In this example we want to find the biaxial strain in the (0001) plane at which the density of NaNbO3 (R3m) comes to 4.254 g/cm³, within 0.008 g/cm³. We answer this with calculations using PBE in GPAW. Only -1.5, -0.75, 0, +0.75 and +1.5 % are available as settings for the runs, and any answer must be chosen from among them.

Our first calculation, at -1.5 %, yields 4.363 g/cm³. Since the result so far is too high and since stretching a crystal usually lowers its density, the sensible next step is -0.75 %. Running it gives 4.325 g/cm³. Using a straight line through the last two points, we estimate that the target lies at about +0.65 %. The run at +0.75 %, the nearest available setting, yields 4.249 g/cm³. That result is close enough to the target, 4.254 g/cm³, and the search ends after three runs.

Before moving on, let us collect the runs we have just described in one table, keeping the order in which they were done.

```
strain (%),density (g/cm³)
-1.5,4.363
-0.75,4.325
0.75,4.249
```